For LiBC (P6_3/mmc), the thickness of a film with (11-20) faces is sought that brings the band gap to 1.78 eV, within 0.02 eV, using HSE06@PBE calculations in GPAW. The geometries used here were relaxed with r2SCAN in an earlier step. The accessible settings are limited to 4.1, 5.5, 6.9 and 8.2 Å.

Starting at 6.9 Å, the value is 1.73 eV. Below the target, and with one run the way to go is unclear. The run at 5.5 Å gives 1.42 eV.

The change went the wrong way, so the next run is at 8.2 Å, on the opposite side, yielding 1.77 eV. This is within the tolerance, so the search ends.